# Target volume per atom within crystals of space group I4/mmm

Which of 10 crystals of space group I4/mmm has a volume per atom of 14.36 Å³ within 0.30 Å³? Volume per atom is calculated one candidate at a time with SevenNet-0 in SevenNet. Already known mean atomic mass per candidate:

| candidate | mean atomic mass (u) |
|---|---|
| AlNi12Si2Ge | 53.76 |
| In2Cd5Ag | 112.44 |
| Sc2CuS4 | 40.24 |
| HfRu2Si2 | 87.36 |
| Sr2CaMgF8 | 32.63 |
| SrCu2As2 | 72.91 |
| Hf2Pd | 154.47 |
| Ca2SiO4 | 24.61 |
| TiAl2Ni | 40.13 |
| LaMn2Ge2 | 78.81 |

In earlier results for crystals of space group I4/mmm, mean atomic masses and volumes per atom mostly rise together: a higher mean atomic mass usually means a larger volume per atom. This guides the choice.

The first candidate, SrCu2As2, gives 19.36 Å³.

The result is too high, which points to a lower mean atomic mass. The next candidate is therefore Sr2CaMgF8, with a mean atomic mass of 32.63 u, and it gives 14.41 Å³.

This crystal is the one looked for, and the search ends here.